The aim of this search is a maximum zone-centre phonon frequency without LO shift of 1252 cm⁻¹ within 30 cm⁻¹ among 13 crystals that contain magnesium. The maximum zone-centre phonon frequency without LO shift of each candidate was calculated individually with MACE-MPA-0 in MACE 0.3.16. From earlier calculations, I have the following values of volume per atom for the candidates.

\begin{tabular}{lrr}
\hline
candidate & structure & volume per atom (Å³) \\
\hline
Mg4SiGeO8 & P3m1 & 11.116 \\
YMg2PO6 & Cc & 11.777 \\
Mg2AsBr & R-3m & 23.416 \\
Mg5ZnSe6 & P4/mmm & 20.586 \\
Mg3Zn2HgO6 & Cm & 13.123 \\
MgZnSe2 & Pmc2\_1 & 25.512 \\
Mg6MnO8 & Fm-3m & 10.258 \\
KMgScH6 & P-6m2 & 10.246 \\
MgSb2O5 & Cmcm & 14.416 \\
MgWO4 & I4\_1/amd & 13.374 \\
Mg2HfTiO6 & Pmm2 & 14.151 \\
Mg4CdTeS4 & R3m & 25.953 \\
Mg2Fe3Co3C2 & P-4m2 & 11.047 \\
\hline
\end{tabular}

I picked the next candidate using a trend seen in earlier results for crystals that contain magnesium, where those with a larger volume per atom mostly have a lower maximum zone-centre phonon frequency without LO shift.

1. For the first candidate, Mg4CdTeS4, the calculation gives 364 cm⁻¹.
2. To raise the result, I turned to KMgScH6, which has a smaller volume per atom of 10.246 Å³. Its result is 1252 cm⁻¹.

With this result, the crystal meets the target value 1252 cm⁻¹, and no further candidates were needed.